Search for a minimum direct gap target among crystals that contain tungsten

This section searches 12 crystals that contain tungsten for a minimum direct gap of 1.923 eV within 0.030 eV, calculating one candidate after another with GLLB-SC in GPAW. The geometries were taken from a prior relaxation with PBE+D3(BJ). For every candidate the mean atomic mass is available in advance:

| candidate | structure | mean atomic mass (u) |
|---|---|---|
| WMoTe4 | C2/m | 132 |
| W4TeSe7 | Cm | 118 |
| W3MoS8 | Pmm2 | 75 |
| WSeS | P3m1 | 98 |
| WMoSeS3 | Pm | 76 |
| W3MoTe2Se6 | Pm | 115 |
| WMoTeS3 | P3m1 | 84 |
| W2Mo2TeSe7 | P3m1 | 103 |
| W2MoTeS5 | Cm | 84 |
| W4Se5S3 | Cm | 102 |
| W3MoS8 | Cm | 75 |
| WMo3S8 | P-6m2 | 61 |

Earlier results for crystals that contain tungsten show that those with a higher mean atomic mass mostly have a smaller minimum direct gap. This guides the choice of the next candidate.

Run 1: W4Se5S3, 1.695 eV.

Since the value lies below the target, W2MoTeS5 is chosen for its lower mean atomic mass of 84 u. It yields 1.933 eV.

The tolerance is met, and this crystal is the one looked for. The search took two runs.